## The band gap across films that contain strontium and the choice of a candidate

In this protocol the band gap of 9 films that contain strontium is calculated one crystal after the other with PBEsol in the unnamed code until one of them reaches 1.0 eV within 0.1 eV.

Values of the mean nearest-neighbour distance from earlier calculations are available for all candidates and are listed below.

```
candidate           crystal structure                     film  mean nearest-neighbour distance (Å)
Sr3Zn3Au11Pt4(100)                  –  11 Å, Pt at the surface                                 2.71
SrZnCdAs2(11-20)                 P3m1                    4.3 Å                                 2.63
SrO2(100)                           –   10 Å, O at the surface                                 1.81
BaSrZn2S2O2(010)                 Amm2                    5.8 Å                                 2.18
Sr4Ca6S5F10(11-20)                  –  10 Å, Sr at the surface                                 2.43
SrZn2Sb2(11-20)                 P-3m1                    4.5 Å                                 2.75
Sr2NF(001)                      Fd-3m                    7.9 Å                                 2.53
Sr2MgSb2(100)                  Cmc2_1                    4.7 Å                                 2.94
Ba2SrPt3Sb3(10-10)                R32                    4.5 Å                                 2.76
```

For films that contain strontium, earlier results indicate that a larger mean nearest-neighbour distance mostly comes with a smaller band gap, so the next candidate is picked accordingly.

For BaSrZn2S2O2(010), with which the search opens, the result is 2.0 eV. Because the last result is too high, we move to Sr2NF(001), whose mean nearest-neighbour distance of 2.53 Å is larger. The calculation yields 0.9 eV. This lies within the tolerance around the target of 1.0 eV, so this crystal is the one sought, found after two runs.